The target was a minimum direct gap of 2.816 eV, within 0.100 eV, among 15 crystals of four elements. Calculations used PW91 in GPAW 26.7.0, one candidate at a time. Before these calculations, the structures were relaxed with PBEsol.

Known values of the mean atomic mass for the candidates were as follows.

```
candidate          mean atomic mass (u)
AlGaInSb3 (Imm2)                  96.13
KScTi2O6 (Pmm2)                   27.58
CaZnCd2O4 (P3m1)                  49.28
AlGaInP3 (Imm2)                   50.74
Sr2HfPbO6 (Amm2)                  65.69
AlGaCu2O4 (P-3m1)                 35.97
TiSnPb2O6 (Amm2)                  67.70
KTi2BiO6 (Pmm2)                   43.98
CsRbPbCl6 (F-43m)                 70.92
AlGaSbAs (Pmm2)                   73.35
MgZnGe2O6 (R3)                    33.09
Li2TaNbO6 (R-3)                   38.37
Cs4CuRhC4 (P-3m1)                 74.61
Ba2TaBiO6 (C2/m)                  76.06
TlPbI2Cl (P4/mmm)                140.17
```

Earlier results for crystals of four elements showed that those with a higher mean atomic mass mostly had a smaller minimum direct gap. This trend guided the choice of candidates. First, Ba2TaBiO6 was calculated. Its minimum direct gap came out as 2.480 eV. The result lay below the target. The next candidate, Sr2HfPbO6, had a lower mean atomic mass (65.69 u) and gave 1.441 eV. The result for Sr2HfPbO6 moved away from the target, against the rule of thumb, so the mean atomic mass was not all that counted. The search continued. Since the value fell short of the target, KScTi2O6 was chosen for its lower mean atomic mass of 27.58 u. Its result was 3.065 eV. The last two results, joined by a straight line, pointed to a mean atomic mass of about 33.42 u. Among the remaining crystals, MgZnGe2O6 was closest at 33.09 u, giving 3.145 eV. For MgZnGe2O6, the value went the wrong way despite the rule of thumb. The mean atomic mass alone did not decide the outcome, and the search went on. Since the value exceeded the target, KTi2BiO6 was chosen for its higher mean atomic mass of 43.98 u. Its result was 2.878 eV. With this result inside the tolerance, the crystal was identified and no further candidates were examined. The search used five runs.